Using PET-OMat-S in UPET, I searched for the biaxial strain in the (100) plane at which the density of Ag3Sn (Pmmn) equals 9.288 g/cm³, within a tolerance of 0.010 g/cm³. Runs are possible only at the following settings: -2, -1, 0, +1 and +2 %.

At 0 %, the first calculation gave 9.435 g/cm³. It is known that stretching a crystal usually lowers its density. As the value was too high, the next run used +2 %, and the result was 9.285 g/cm³. As this is within the tolerance, no further runs were needed. The search took two runs in total. Interpolating between the runs, exactly 9.288 g/cm³ would be reached at about +1.96 %.